Which of 13 crystals that contain iodine has a volume per atom of 30.538 Å³, within 1.000 Å³? Calculations with PBE in GPAW answer this, one candidate at a time.

The table below lists the mean atomic mass, already known, for each of the candidates.

| candidate | structure | mean atomic mass (u) |
|---|---|---|
| LiGaAsI | R3m | 69.6 |
| MnCdAsI | P3m1 | 92.3 |
| CsI3 | Pnma | 128.4 |
| Rb3I2Br | P-3m1 | 98.4 |
| Cs4SnPb3I12 | Pm | 139.7 |
| KBaI3 | P4/mbm | 111.4 |
| Cs2LiAlI6 | P4/mmm | 106.1 |
| Na3I2Br | P-3m1 | 67.1 |
| Ca4TeCI2 | C2/m | 69.2 |
| RbNaSn2I6 | P4/mmm | 110.7 |
| Na4IN | P-6m2 | 38.8 |
| Cs5ICl4 | P4/mmm | 93.3 |
| Na3I2Cl | P-3m1 | 59.7 |

For crystals that contain iodine, earlier results suggest a simple guide: a higher mean atomic mass usually comes with a larger volume per atom. The choice of candidates follows this rule. The first candidate is Rb3I2Br, whose volume per atom comes out as 49.261 Å³. The value is above the target, and the next candidate is therefore Na3I2Cl, whose mean atomic mass of 59.7 u is lower. Its result is 30.660 Å³. This meets the target 30.538 Å³ within the tolerance, and the search among the crystals concludes after two runs.